At what pressure does CdPbS2 (P3m1) attain a change in volume per atom of −3.804 %, to within 0.200 %? Calculations with CHGNet 0.3.0 in the chgnet package are used to answer this. Within this study, a crystal can be evaluated at 0.5, 1, 1.5 and 2 GPa only.

Starting at 1 GPa, one obtains −2.468 %.

As the result exceeds the target and its dependence on the setting is not yet known, a second point is taken at 1.5 GPa, which gives −3.886 %. The result lies within the tolerance, so the search is concluded.